Here we look for the share of N replaced by P at which the mean nearest-neighbour distance of BN (wurtzite) equals 1.571 Å, within 0.020 Å, based on r2SCAN+D4 calculations in the unnamed plane-wave code. Runs are available only at the following settings: 0, 33.3, 66.7, 83.3 and 100 %.

The first run, at 66.7 %, gives 1.711 Å. Since the result lies above the target and one run says nothing about the trend, a second run is made at 83.3 %. It yields 1.796 Å. A straight line through the last two runs reaches the target at about 39 %. The nearest available setting is 33.3 %, which gives 1.653 Å. From a straight line through the two latest results, the target should be reached at roughly 5 %. At 0 %, the nearest setting available, the result is 1.558 Å. That is within the tolerance, so the search ends here.

Here is the full list of runs, kept in the order in which they were made.

| share replaced (%) | mean nearest-neighbour distance (Å) |
|---|---|
| 66.7 | 1.711 |
| 83.3 | 1.796 |
| 33.3 | 1.653 |
| 0 | 1.558 |